At which biaxial strain in the (001) plane does the volume per atom of Ni2PI (Cm) come to 18.99 Å³, within 0.03 Å³? This is determined here with PBE calculations carried out in VASP 6.6.1. The calculations are possible at the settings 0, +1.2, +2.4 and +3.6 % and at no others.

The initial run is made at 0 % and gives 18.28 Å³. Stretching a crystal usually gives it more volume, as is known from physics. With the current value too low, this fixes the side on which the next setting lies, and +1.2 % was therefore run. Its result was 18.51 Å³. A straight line through the last two results reaches the target at about +3.7 %. The nearest available setting is +3.6 %, which gives 18.97 Å³. This is close enough to the target to end the search, which took three runs in total.